Target: a transverse strain of 1.059 % for HfO2 (P2_1/c), within 0.100 %, reached by adjusting the strain along [010] under uniaxial stress. Each run is a PBE calculation in VASP 6.6.1. Only the settings -3, -1.5, +1.5 and +3 % can be used for runs.

At +3 %, the first result is −1.146 %. The value so far is too low. Since a crystal that is stretched in one direction usually shrinks across it, +1.5 % was run next. It gave −0.583 %.

A straight line through the last two runs reaches the target at about −2.9 %. The nearest available setting, −3 %, gives 1.119 %. With this, the target of 1.059 % is matched within the tolerance. The search ends here.